Biaxial strain in the (10-10) plane needed for a chosen mean nearest-neighbour distance in Cu3Au3Sn2 (P-6m2)

Question: at which biaxial strain in the (10-10) plane does the mean nearest-neighbour distance of Cu3Au3Sn2 (P-6m2) come to 2.7180 Å, within 0.0010 Å? I answer it with PBEsol calculations in VASP. The available settings are -0.8, 0, +0.8 and +1.6 %, and nothing in between.

Starting point +0.8 %. Result: 2.7213 Å.
Current result: too high. Because stretching a crystal usually moves its atoms apart, the next setting is 0 %. It gives 2.7176 Å.
That meets the target of 2.7180 Å, and I end the search.